# Which of the crystals of space group R-3m has the wanted volume per atom?

We search 12 crystals of space group R-3m for a crystal whose volume per atom is 11.896 Å³ to within 0.600 Å³. Each candidate is calculated separately with PBE, using the unnamed plane-wave code. For all candidates, the mean atomic mass is known in advance:

| candidate | mean atomic mass (u) |
|---|---|
| AlO6 | 18 |
| MgSi3N2 | 23 |
| PdB3 | 35 |
| LiMg6Mo | 31 |
| Hf3B4 | 83 |
| InB2 | 45 |
| Tl2As3 | 127 |
| Pb3O2 | 131 |
| Sc2S | 41 |
| Mg2Zn3O | 43 |
| Cs2Cl | 100 |
| Mg3Zn2O | 37 |

The choice is guided by earlier results for crystals of space group R-3m, in which a higher mean atomic mass mostly goes with a larger volume per atom.

First, Pb3O2 is calculated, with a result of 20.681 Å³.

The result is too high. Going to a lower mean atomic mass leads us to Hf3B4 (mean atomic mass 83 u), with a result of 11.856 Å³.

That is within the tolerance, so the search ends with this crystal.